# Tantalum vacancies: identification of a crystal with a specified defect formation energy

One candidate at a time, MACE-MPA-0 calculations in MACE are used to find which of 10 tantalum vacancies reaches a defect formation energy of 2.18 eV, to within 0.50 eV. For reference, the outward shift of the neighbours of each candidate, known from previous calculations, is tabulated here.

| candidate | crystal structure | defect | mean outward shift of neighbours (Å) |
|---|---|---|---|
| ZrTa4C5 | I4/m | Ta vacancy, cell of 29 atoms | 0.086 |
| TaFeSb | I-4m2 | Ta vacancy, −0.5% biaxial strain in the (001) plane, cell of 23 atoms | 0.090 |
| YScTa2O8 | P2 | Ta vacancy (site 1 of 2), cell of 23 atoms | 0.403 |
| ScTaInC | P-6m2 | Ta vacancy, cell of 31 atoms | 0.101 |
| TaSi2 | P6_422 | Ta vacancy, cell of 26 atoms | −0.046 |
| Ta3Sn | Pm-3n | Ta vacancy, cell of 31 atoms | 0.002 |
| KLiTa2O6 | Pmm2 | Ta vacancy, cell of 29 atoms | 0.392 |
| TiTaRu2 | Heusler | Ta vacancy, cell of 31 atoms | 0.028 |
| Ta2AsP | P-6m2 | Ta vacancy, cell of 35 atoms | −0.063 |
| HfTaNbC3 | P3m1 | Ta vacancy, cell of 23 atoms | 0.073 |

In earlier results for tantalum vacancies, the defect formation energy is mostly higher where the outward shift of the neighbours is larger. This was taken as a guide for the search among tantalum vacancies.

1. For the Ta vacancy in YScTa2O8, taken first, the defect formation energy is found to be 17.56 eV.
2. This is too high, so a crystal with a smaller outward shift of the neighbours is taken next: the Ta vacancy in TaSi2, with −0.046 Å. It gives 3.40 eV.
3. Too high. Next is the Ta vacancy in Ta2AsP, whose outward shift of the neighbours is smaller (−0.063 Å). Result: 2.23 eV.

With this result the search ends, since this crystal is the one being looked for.